### Finding a crystal of the desired ionisation energy among films with (010) faces

We looked for a crystal with an ionisation energy of 4.04 eV, within 0.10 eV, among 11 films with (010) faces. Each candidate was calculated in turn with r2SCAN in GPAW 26.7.0.

For each candidate, the mean nearest-neighbour distance was available from previous calculations, as the table shows.

```
candidate      crystal structure    film  mean nearest-neighbour distance (Å)
Al3As2P(010)                Imm2   6.0 Å                                2.396
AlGa2As3(010)               Imm2  12.1 Å                                2.440
HfTiSe4(010)              P2_1/m   7.7 Å                                2.456
GeSnTe2(010)                  Cm   6.4 Å                                2.746
Ga2InAs3(010)             Cmc2_1   3.5 Å                                2.442
ZnSiAsP(010)                  Cc   3.9 Å                                2.251
TlBS3(010)                P2_1/c   5.9 Å                                2.148
Sr3P4(010)                  Fdd2   4.3 Å                                2.586
BaSnS2(010)               P2_1/c  18.7 Å                                2.700
CaF2(010)                 Pmc2_1  16.7 Å                                2.248
AlGaS3(010)                   Cc   9.6 Å                                2.234
```

Previous results had indicated that, among films with (010) faces, a larger mean nearest-neighbour distance usually meant a lower ionisation energy, and candidates were chosen with this in view. A first calculation, for AlGa2As3(010), gave an ionisation energy of 5.39 eV. Too high a value led to BaSnS2(010), whose mean nearest-neighbour distance of 2.700 Å was larger. The calculation gave 4.02 eV. This crystal matched the target, and the search was complete after two runs.